### Screening crystals that contain zirconium for a specified maximum zone-centre phonon frequency without LO shift

Using PET-MAD-S 1.6 in UPET, we calculate the maximum zone-centre phonon frequency without LO shift of 11 crystals that contain zirconium one after the other until one reaches 365 cm⁻¹ within 10 cm⁻¹.

Earlier calculations give the bulk modulus of each candidate, as the following table lists.

```json
[
  {"candidate": "ZrHf4N5 (I4/mmm)", "bulk modulus (GPa)": 225.49},
  {"candidate": "ZrTi2Cd2Sn2 (Fmmm)", "bulk modulus (GPa)": 94.70},
  {"candidate": "ZrTaN2 (P-6)", "bulk modulus (GPa)": 241.10},
  {"candidate": "BaZrO3 (cubic perovskite)", "bulk modulus (GPa)": 152.53},
  {"candidate": "Zr4AlSiN2 (P-6m2)", "bulk modulus (GPa)": 140.63},
  {"candidate": "ZrTi2VC4 (C2/m)", "bulk modulus (GPa)": 232.35},
  {"candidate": "ZrTa3C2 (C2/m)", "bulk modulus (GPa)": 207.06},
  {"candidate": "Zr5NbN6 (C2/m)", "bulk modulus (GPa)": 216.87},
  {"candidate": "MgZrN2 (P3m1)", "bulk modulus (GPa)": 164.01},
  {"candidate": "ZrTi2TaSi8 (Amm2)", "bulk modulus (GPa)": 135.76},
  {"candidate": "ZrTaSi2 (Cmmm)", "bulk modulus (GPa)": 131.68}
]
```

Earlier calculations on crystals that contain zirconium reveal a trend: the crystals with a higher bulk modulus mostly show a higher maximum zone-centre phonon frequency without LO shift as well. The search follows this trend.

1. The first candidate is ZrHf4N5, and its maximum zone-centre phonon frequency without LO shift comes out as 510 cm⁻¹.
2. We are above the target and move to MgZrN2, whose bulk modulus of 164.01 GPa is lower. This gives 661 cm⁻¹.
3. Against the rule of thumb, the result for MgZrN2 moves away from the target. The bulk modulus is thus only part of the picture, and we go on. Since the result exceeds the target, the next candidate has a lower bulk modulus. We take ZrTi2Cd2Sn2 (94.70 GPa) and find 271 cm⁻¹.
4. Since the result falls short of the target, the next candidate has a higher bulk modulus. We take ZrTi2TaSi8 (135.76 GPa) and find 461 cm⁻¹.
5. The last two results, joined by a straight line, point to a bulk modulus of about 115.01 GPa. Of the candidates left, ZrTaSi2 (131.68 GPa) comes closest, and its calculation returns 359 cm⁻¹.

The result meets the target of 365 cm⁻¹, so this crystal is the one sought.